At what uniaxial strain along z does Ag (fcc) have a pressure of −1.9 GPa, within 0.1 GPa? Calculations with r2SCAN in the unnamed code answer this. Runs exist for +0.5, +1, +1.5, +2, +2.5 and +3 % only.

The first run, at +1.5 %, gives −1.5 GPa.
The value so far is too high. Since stretching a crystal lowers the pressure in it, the next setting is +3 %, on the side this points to. It gives −2.8 GPa.
The last two runs, joined by a straight line, point to roughly +1.96 %. +2 % is the closest setting available and yields −1.9 GPa.
With that, the result lies within the tolerance, and the search stops after three runs.

For reference, the runs appear here in the order in which they were made.

| strain (%) | pressure (GPa) |
|---|---|
| 1.5 | −1.5 |
| 3 | −2.8 |
| 2 | −1.9 |